Adjustment of the volume per atom of AgO (P4_2/mmc) by biaxial strain in the (001) plane

This entry records the search for the biaxial strain in the (001) plane at which the volume per atom of AgO (P4_2/mmc) reaches 14.41 Å³, within 0.02 Å³. Each run is an r2SCAN calculation performed in VASP 6.6.1. Calculations are available only at the following settings: -1.6, -0.8, 0, +0.8 and +1.6 %.

The initial setting is 0 %, and the corresponding result is 14.52 Å³. So far the result is too high. It is known that stretching a crystal usually gives it more volume. The search therefore moves to -1.6 %, which yields 14.29 Å³. From the last two runs, a linear estimate puts the target at about -0.77 %. Of the settings available, -0.8 % lies closest, and there the result is 14.40 Å³. The result is within the tolerance, so no further run is needed. In total, three runs were made.